# Searching crystals that contain silicon for a given effective electron mass

The task is to find, among 12 crystals that contain silicon, one whose effective electron mass is 0.328 mₑ to within 0.020 mₑ. Each candidate is calculated separately with r2SCAN in VASP.

Earlier calculations give the band gap of each candidate, as listed in the table below.

```
candidate	structure	band gap (eV)
Si5GeSn2	P-42m	0.4
SiO2	P6_3/mmc	6.0
SiGeAs2O	P2_1	1.2
ZnSiO3	R32	4.0
Cd4SiGe3As4P4	P1	0.9
SiSn3O8	C2	2.0
Tl6SiGeF14	Cmmm	3.9
Rb3SiH7	P4/mbm	3.2
ZnCuAgSiSe4	I-4	0.7
CaAg2SiS4	I222	0.9
Hf2SiSnO8	I-4m2	4.2
Cd3SiGe2N6	C2/m	1.0
```

Earlier results for crystals that contain silicon show that those with a larger band gap mostly have a larger effective electron mass. This guides the choice.

We begin with ZnCuAgSiSe4. Its effective electron mass comes out as 0.119 mₑ. To bring the value up, we pick a crystal whose band gap is larger: SiSn3O8, at 2.0 eV. The result is 0.310 mₑ. The search is therefore complete after two runs, and this crystal is the answer.